Here, 10 crystals that contain zinc are candidates, and the task is to find one whose elastic constant C12 is 34 GPa, within 4 GPa. Elastic constant C12 is calculated for each in turn with PET-OMat-S in UPET 0.3.1. Earlier calculations give the volume per atom for each candidate, as listed below.

\begin{tabular}{lrr}
\hline
candidate & structure & volume per atom (Å³) \\
\hline
MgZn2SeS2 & I-4m2 & 22.29 \\
Zn5NiO6 & P3m1 & 12.36 \\
Zn4Ni & Im-3m & 17.02 \\
ZnPb3Se3S & R3m & 32.79 \\
ZnCd4Te4Se & R3m & 33.65 \\
Mg2ZnCdS4 & P3m1 & 23.12 \\
ZnPdO2 & R-3m & 11.97 \\
Zn4CdO5 & I-4m2 & 13.22 \\
Li2TiZnO4 & P-6m2 & 10.80 \\
ZnS & P4\_2/mnm & 21.25 \\
\hline
\end{tabular}

Among crystals that contain zinc, a larger volume per atom has mostly gone with a lower elastic constant C12 in earlier results. The search uses this as a guide.

The first candidate is MgZn2SeS2, with an elastic constant C12 of 27 GPa. Too low. Next comes ZnS, whose volume per atom is smaller at 21.25 Å³, and it gives 37 GPa. The search is complete, since this crystal's result is within the tolerance.